# Matching a required ionisation energy within films with (11-20) faces

Among 11 films with (11-20) faces, a crystal with an ionisation energy of 6.890 eV (tolerance 0.050 eV) is sought. Candidates are calculated one after the other with PBEsol using VASP.

The table below lists the candidates together with their band gap, as obtained in earlier calculations.

| candidate | crystal structure | film | band gap (eV) |
|---|---|---|---|
| ZrSiC2(11-20) | P6_3mc | 6.6 Å | 0.7 |
| Al5Ga2In3N10(11-20) | – | 8 Å, Ga at the surface | 1.3 |
| Hg5Si2Ge3S5(11-20) | – | 9 Å, Si at the surface | 0.5 |
| Mg3Zn5Sn2O10(11-20) | – | 8 Å, Sn at the surface | 1.8 |
| Al2In3P5(11-20) | R3m | 6.1 Å | 0.5 |
| MgZnCd2S4(11-20) | P3m1 | 4.0 Å | 2.8 |
| GaAlSb2(11-20) | P3m1 | 6.5 Å | 0.4 |
| GaAgBrN(11-20) | R3m | 8.3 Å | 0.8 |
| Li2TaNbO6(11-20) | R-3 | 5.2 Å | 3.3 |
| Al2GaSbAs2(11-20) | P3m1 | 8.3 Å | 0.8 |
| ZnHgSe2(11-20) | R3m | 4.1 Å | 1.7 |

Earlier results for films with (11-20) faces show that a larger band gap mostly goes with a higher ionisation energy. This is used to guide the choice of candidates.

Starting with Hg5Si2Ge3S5(11-20), the result is 5.184 eV. The value falls short of the target. Next, MgZnCd2S4(11-20) is chosen for its larger band gap (2.8 eV), and 6.346 eV is obtained. As the value lies below the target, Li2TaNbO6(11-20) is selected, having a larger band gap of 3.3 eV. It gives 6.922 eV. The crystal looked for is thus identified, its result matching the target of 6.890 eV.